Which pressure gives Ga2B2AsN3 (Pmm2) a band gap of 0.759 eV? We accept results within 0.020 eV. The calculations use CP2K with LDA. Only a fixed set of settings can be used. These are 0, 2, 4, 6 and 8 GPa.

The first run, at 0 GPa, gives 1.079 eV. The first run already sat at an end of the range and came out too high. So the search can only move in one direction. We try 4 GPa next. It gives 0.844 eV.

We draw a straight line through the last two results. It meets the target near 5.4 GPa. We run at 6 GPa, the closest setting, and get 0.770 eV. This is close enough to 0.759 eV. The search ends after three runs.

Each run is shown below, in the order in which it was made.

| pressure (GPa) | band gap (eV) |
|---|---|
| 0 | 1.079 |
| 4 | 0.844 |
| 6 | 0.770 |